The question here is which shear strain between [100] and [001] gives MgZn2Te3 (P-4m2) a minimum direct gap of 1.529 eV, within 0.010 eV. It is answered by a series of PBE calculations in GPAW. Before these calculations, the structures had been relaxed with PBEsol. Calculations are available only at the settings 0, +2.25, +4.5 and +6.75 %.

The initial run is made at 0 % and gives 1.583 eV. First run: extreme setting, value too high. Only the settings on one side remain, so +4.5 % comes next. Result: 1.449 eV.

A linear estimate from the last two results places the target near +1.8 %. The closest setting that can be used is +2.25 %, and it yields 1.528 eV. That result is within the tolerance, and the search is complete after three runs.